The goal is a lattice parameter a of 2.98 Å, within 0.01 Å, for AlRu (CsCl type), and the setting we vary is the share of Ru replaced by Gd. All runs use PBEsol in the unnamed code. Because runs can only be done at 0, 6.25, 12.5 and 25 %, the question has to be settled at one of these settings.

Starting from 25 %, the result is 3.12 Å.

Since the extreme setting we began with gave a value that was too high, the search could only proceed in one direction. Running 12.5 % next gave 3.05 Å.

Fitting a straight line through the two most recent results gives about 0.0 %, and the nearest setting, 0 %, yields 2.98 Å.

The result is within the tolerance, which completes the search after three runs.